## Determining the biaxial strain in the (010) plane that yields a target strain normal to the plane in Ti2NbWO8 (P2/m)

For Ti2NbWO8 (P2/m), the biaxial strain in the (010) plane is to be found at which the strain normal to the plane equals -1.7 % within 0.2 %. To this end, a series of calculations is performed in SIESTA with PBE. Runs were possible at -2, -1, +1 and +2 % only, and the discussion below is confined to these settings.

As a starting point, the calculation at -1 % gives 1.0 %. At +1 %, the calculation gives -0.9 %. This setting was selected because the preceding value was too high and because a crystal that is stretched in a plane usually gets thinner across it. A straight line through the last two results reaches the target at about +1.8 %. The nearest available setting is +2 %, which gives -1.6 %. The deviation from the target is within the tolerance. The search is accordingly complete after three runs.